Using SevenNet at the SevenNet-0 level, I search 10 crystals that contain vanadium for an elastic constant C12 of 117.8 GPa, with a tolerance of 9.0 GPa, calculating one candidate at a time.

I start from the formation energy values of the candidates, known from earlier calculations and collected in the following table.

```
candidate         formation energy (eV/atom)
VMoN2 (R-3m)                           -0.66
Nb2VCN2 (P-3m1)                        -0.80
HfVN2 (P4/mmm)                         -1.31
VMnSb2 (P-3m1)                         -0.01
VMnBi2 (P-3m1)                          0.28
V4AlSe8 (F-43m)                        -0.79
ZrVNiSi2 (I-4m2)                       -0.67
Ti4V2CN (P-3m1)                        -0.61
VMnAs2 (P-3m1)                         -0.35
V6CN2 (P312)                           -0.85
```

I guide the selection by a trend seen in earlier results for crystals that contain vanadium: a higher formation energy mostly comes with a lower elastic constant C12.

For the first candidate, HfVN2, the calculation gives 282.4 GPa.

With the result above the target, I move to Ti4V2CN, whose formation energy of -0.61 eV/atom is higher. The calculation gives 121.4 GPa.

The value agrees with 117.8 GPa within the tolerance, so this crystal is the answer to the search.